### Finding a crystal with a target effective hole mass among crystals of three elements

Which of the 15 crystals of three elements has an effective hole mass within 0.070 mₑ of 1.402 mₑ? I calculated the candidates in turn with PBE, using VASP.

For each candidate, the minimum direct gap from earlier calculations is as follows.

| candidate | structure | minimum direct gap (eV) |
|---|---|---|
| TiSiO4 | Pmn2_1 | 1.641 |
| AlInS3 | C2/m | 0.897 |
| Sc5AlN6 | R3 | 1.823 |
| Sr2ZrO4 | Pbam | 3.540 |
| SiGe3O8 | C2/m | 1.887 |
| ZrSn3O8 | P2 | 2.175 |
| Ga3As2P | Cm | 0.574 |
| Nb2Pb4O9 | P-3m1 | 2.615 |
| CdHg5Te6 | C2 | 0.678 |
| V2Zn3O8 | Cmce | 2.747 |
| AlGa2As3 | P6_3mc | 0.509 |
| AlGa3P4 | R3m | 1.668 |
| Bi3PO7 | P-1 | 2.264 |
| AlB5N6 | P31m | 5.155 |
| BeHgS2 | R3m | 0.822 |

Earlier results for crystals of three elements show that those with a larger minimum direct gap mostly also have a larger effective hole mass, and this is used to guide the choice of candidates.

The calculation for Ga3As2P, the first candidate, gives 0.107 mₑ.

That is too low, so the next candidate should have a larger minimum direct gap: Nb2Pb4O9, at 2.615 eV. It gave 1.535 mₑ.

Draw a straight line through the last two points. It reaches the target at a minimum direct gap of roughly 2.425 eV. Bi3PO7, at 2.264 eV, is the closest match left. It gives 1.568 mₑ.

This result for Bi3PO7 runs against the expected trend, so the minimum direct gap cannot be relied on entirely. Since the result is above the target, I chose a crystal with a smaller minimum direct gap, namely SiGe3O8 (1.887 eV), which gave 1.353 mₑ.

This is the crystal in question, and the search ends after four runs.